For Sc2Al3GaN6 (Cm), we search for the strain along [001] under uniaxial stress that brings the volume per atom to 11.89 Å³ within 0.01 Å³. Each run is a PBEsol calculation in VASP. For this question the available settings are -1, 0, +1 and +2 %. Intermediate values cannot be run.

A first run at 0 % yields 11.79 Å³. The result so far is too low, and stretching a crystal usually gives it more volume. On that basis the search continues with +2 %, which returns 11.89 Å³. This meets the target of 11.89 Å³ within the tolerance, so no further runs are needed.